The question addressed here is which of 10 crystals that contain zinc has a formation energy of -0.37 eV/atom, within 0.08 eV/atom. The formation energy is calculated with PBEsol in SIESTA for one candidate at a time.

The volume per atom of each candidate, known from earlier calculations, is listed in the following table.

```
candidate,structure,volume per atom (Å³)
Zn4TeO7,F-43m,13.42
SrZn2Si2,Imm2,18.73
Mg3ZnSn2O8,R-3m,11.55
SrLaTaZnO6,F-43m,12.66
ZnCd3Se2S2,Cmm2,25.39
MgZnO2,Cmmm,12.45
Zn3P2,Pn-3m,18.29
Zn2CdO3,R3,12.88
Zn5CdSe2S4,Cm,21.58
ZnCuS2,P-4m2,18.25
```

The choice of candidates is guided by earlier results for crystals that contain zinc, in which the formation energy is mostly higher where the volume per atom is larger.

Starting with Zn2CdO3, the calculation gives a formation energy of -1.45 eV/atom. This falls short of the target, and the search therefore turns to a crystal with a larger volume per atom, namely ZnCuS2 (18.25 Å³). Its result is -0.40 eV/atom. The search therefore ends with this crystal, which matches the target of -0.37 eV/atom after two runs.